Screening sheets that contain bismuth for ionisation energy

This section identifies which of 12 sheets that contain bismuth has an ionisation energy of 5.55 eV, within 0.06 eV. The ionisation energy is calculated for one candidate at a time with PBE in GPAW.

Values of band gap for the candidates, obtained in earlier calculations, are collected in the table below.

| candidate | band gap (eV) |
|---|---|
| Bi2As2TeSe3S2 | 0.315 |
| InBiS3 | 1.727 |
| BiSb3Te2Se4 | 0.819 |
| CaBiS2F | 0.870 |
| GeBiSbTe3Se | 0.749 |
| SnBi2Te4 | 0.741 |
| BiSbI6 | 2.317 |
| Bi4Se3O3 | 0.680 |
| YBiI6 | 3.007 |
| BiPTe2Se | 0.589 |
| MnBi2Te2Se2 | 0.556 |
| BiSbBr6 | 2.552 |

The choice of candidates rests on a trend seen in earlier results for sheets that contain bismuth, where a larger band gap mostly comes with a higher ionisation energy.

The first candidate is BiPTe2Se, with an ionisation energy of 5.05 eV. Since the result is too low, CaBiS2F is chosen next for its larger band gap (0.870 eV). Its calculation yields 5.11 eV. Joining the two latest results by a straight line gives a band gap of roughly 2.931 eV for the target. Among those left, YBiI6 (3.007 eV) is nearest, and its result is 6.61 eV. Following a straight line through the two most recent results leads to a band gap near 1.497 eV. The next candidate is therefore InBiS3, at 1.727 eV, giving 6.49 eV. The search ended without a match. The results so far and the rule that guided the search place the wanted crystal at a band gap between 0.870 eV and 1.727 eV, but none of the untried candidates lies in that range. The closest result was that of CaBiS2F, at 5.11 eV.